We want to find the share of Te replaced by Se at which the volume per atom of PbTe (rock salt) comes to 31.285 Å³, to within 0.300 Å³, and use LAK calculations in VASP 6.6.1 for this purpose. The calculations can only be run at the following settings: 0, 25, 50, 75 and 100 %.

A first calculation at 75 % yields 32.992 Å³. We are above the target, and with only one run the way forward is not clear. At 25 % the value is 36.068 Å³. The last step went the wrong way, so the next run is at 100 %, on the other side. It gives 31.366 Å³. This agrees with the target within the tolerance, which concludes the search.